Among 13 crystals of space group C222 that contain silicon, I want one whose Debye temperature is 581.0 K, within 6.0 K. I run PET-OMat-S in UPET, one candidate after another.

The table gives the known mean atomic mass of every candidate.

```
candidate	mean atomic mass (u)
Hf3NbSi8	71.1
Ti2VMoSi8	38.9
HfTa2Si6	78.8
TiTaSi3Ge	64.3
ZrTi3Si4Ge4	53.1
ZrTaNb2Si8	56.9
Si11Ge	31.8
WMo2Si6	60.5
Cr2WSi6	50.7
Hf3TaSi8	78.4
ZrTaV2Si8	49.9
ZrHf2TaSi8	71.2
Hf3VSi8	67.6
```

My choice follows earlier results for crystals of space group C222 that contain silicon, in which the Debye temperature is mostly lower where the mean atomic mass is higher. I begin with Cr2WSi6 and get a Debye temperature of 631.8 K. The result is above the target, so the next pick has a higher mean atomic mass. That is ZrTaNb2Si8, with 56.9 u, and it gives 577.2 K. ZrTaNb2Si8 reaches 577.2 K, close enough to 581.0 K, after two runs.